The task is to bring the volume per atom of AlGaInAs3 (Pmm2) to 24.305 Å³, within 0.009 Å³, by changing the strain along [001] under uniaxial stress. Each run is a PET-MAD-S 1.6+D3(BJ) calculation in UPET. We can only run the calculation at -0.75, 0, +0.75 and +1.5 %. No other settings are available.

We begin with 0 % and obtain 24.231 Å³. The last run gives a value that is too low. The next setting follows from the fact that stretching a crystal usually gives it more volume. It is +0.75 %, and it gives 24.299 Å³. That is close enough. +0.75 % gives 24.299 Å³, which matches the target of 24.305 Å³.